**Setting the pressure so that SrMgHfTiO6 (F-43m) has the required mean nearest-neighbour distance**

Problem: at which pressure does the mean nearest-neighbour distance of SrMgHfTiO6 (F-43m) reach 2.0843 Å, to within 0.0010 Å? This is answered by calculations with PBEsol in VASP 6.6.1. The runs are restricted to 0, 2, 4 and 8 GPa, and no other settings are available.

Run 1 at 0 GPa: 2.1126 Å. The value so far is too high. Since pressure usually brings the atoms closer together, the next setting to try is 2 GPa, which gives 2.1049 Å.

Linearly, the target would lie at about 7.4 GPa. The closest setting available is 8 GPa. It gives 2.0838 Å. That is close enough to the target, so we stop here.